This search looks for a crystal with a substitution energy of 0.6 eV, within 0.1 eV, among 12 cadmium-doped crystals. The substitution energy is calculated with r2SCAN in the unnamed plane-wave code, one candidate at a time.

Earlier calculations provide the starting data. The table lists the distance to the site's neighbours for each candidate.

| candidate | crystal structure | defect | mean distance to neighbours (Å) |
|---|---|---|---|
| CuAgHgGeTe4 | I-4 | Cd-doped, cell of 40 atoms | 2.8596 |
| Ba2In2O5 | Ima2 | Cd-doped, cell of 36 atoms | 2.2841 |
| Ga3In5Ir4 | P-43m | Cd-doped, cell of 24 atoms | 2.7704 |
| ZnSnAs2 | I-42d | Cd-doped, cell of 32 atoms | 2.6138 |
| Co | fcc | Cd-doped, cell of 27 atoms | 2.5817 |
| Ti3In | P6_3/mmc | Cd-doped, cell of 24 atoms | 2.9434 |
| BaTiO3 | Amm2 | Cd-doped, cell of 40 atoms | 2.2062 |
| CaGa2O4 | spinel | Cd-doped, cell of 28 atoms | 2.1383 |
| Al3Ni | Cmmm | Cd-doped, cell of 32 atoms | 2.7696 |
| Ti2Al2NiCu2Ir | P-4m2 | Cd-doped, cell of 32 atoms | 2.6721 |
| TiV3Al2C2 | P3m1 | Cd-doped, cell of 32 atoms | 2.8668 |
| TiAg | P4/nmm | Cd-doped, cell of 32 atoms | 2.9402 |

The choice of candidates is guided by earlier results for cadmium-doped crystals. In these, the substitution energy is mostly lower when the distance to the site's neighbours is larger.

1. The first calculation is for Cd-doped Ba2In2O5. The substitution energy is 2.7 eV.
2. The target is lower than this result. The next choice is Cd-doped Co, whose distance to the site's neighbours is larger, at 2.5817 Å. It gives 1.6 eV.
3. The last two results define a straight line in distance to the site's neighbours. This line meets the target near 2.8522 Å. Cd-doped CuAgHgGeTe4 is nearest to that, at 2.8596 Å, and gives −0.6 eV.
4. From the two latest results, a linear estimate puts the target at a distance to the site's neighbours of 2.7080 Å. The next candidate is Cd-doped Ti2Al2NiCu2Ir, whose distance to the site's neighbours is 2.6721 Å. The calculation gives 1.4 eV.
5. A straight line through the last two results puts the target at a distance to the site's neighbours of about 2.7471 Å. Among the remaining candidates, Cd-doped Al3Ni comes nearest, at 2.7696 Å. It gives 1.1 eV.
6. This result is too high. The next candidate therefore has a larger distance to the site's neighbours. It is Cd-doped Ga3In5Ir4, with a distance to the site's neighbours of 2.7704 Å. Its result is 0.6 eV.

The sought crystal has been found. No further candidates are checked.